Searching crystals that contain lead for a target minimum direct gap

The minimum direct gap should be 2.4 eV, within 0.1 eV. Candidates: 14 crystals that contain lead, calculated in turn with LDA in Elk. The calculations used structures previously relaxed with PBEsol. Each candidate's mean atomic mass is known in advance, as follows:

```
candidate                  mean atomic mass (u)
PbZrO3 (P4mm)                              69.3
CdPb2S3 (P-3m1)                           103.8
Pb2SeS (R-3m)                             131.4
PbTiO3 (P4mm)                              60.6
PbSe (rock salt)                          143.1
CdPbTe2 (P3m1)                            143.7
SiPbC2 (R3m)                               64.8
CsPbCl3 (R3m)                              89.3
SnPbO3 (cubic perovskite)                  74.8
MgPbSeS (R3m)                              85.6
Si4PbC5 (I-4)                              38.0
PbTe (rock salt)                          167.4
MgPbSeS (P3m1)                             85.6
HgPbSeS (P3m1)                            129.7
```

The choice of candidates follows a trend seen earlier for crystals that contain lead. Those with a higher mean atomic mass mostly have a smaller minimum direct gap.

PbZrO3 is calculated first and gives 2.6 eV.

Too high. SnPbO3, whose mean atomic mass is 74.8 u, is higher in mean atomic mass and gives 2.4 eV.

That is within the tolerance around the target of 2.4 eV, so this crystal is the answer. The search took two runs.